### Looking through crystals of space group C2/m that contain oxygen for the right band gap

In this example we search 10 crystals of space group C2/m that contain oxygen for one with a band gap of 4.38 eV, within 0.10 eV. Each candidate's band gap is calculated in turn with LDA in CP2K.

Earlier calculations provide the following values of the mean nearest-neighbour distance for the candidates.

```
candidate   mean nearest-neighbour distance (Å)
V2Zn2O7                                  1.7579
Mg5ZnO6                                  2.0937
Zn2Sn3O8                                 2.0067
Sc2Si2O7                                 1.6986
In3Ag5O4                                 2.2624
ZrO2                                     1.9887
MgP2O6                                   1.5800
MgZn2O3                                  2.1013
Sc2InCu3O6                               1.8870
ScInCu2O4                                1.8904
```

Earlier results for crystals of space group C2/m that contain oxygen show that those with a larger mean nearest-neighbour distance mostly have a smaller band gap. We use this to guide our choice.

1. Our first calculation is for In3Ag5O4, and it gives 0.00 eV.
2. We are below the target, so we go to Sc2Si2O7, whose mean nearest-neighbour distance is smaller at 1.6986 Å. This gives 4.43 eV.

The result is near enough to 4.38 eV, and this crystal is the one we wanted.